The task is to find a biaxial strain in the (0001) plane for Zn2SeS (P3m1). At that biaxial strain in the (0001) plane, the volume per atom should be 21.66 Å³, within 0.06 Å³. Calculations with PBEsol in VASP answer this. The settings at which a calculation may be performed are restricted to 0, +1.5, +3 and +4.5 %.

A first calculation at 0 % gives 20.80 Å³. So far the result was too low. It is known that stretching a crystal usually gives it more volume. That pointed to +3 % as the next setting. The run gave 21.65 Å³. The target is met within the tolerance. That ends the search after two runs.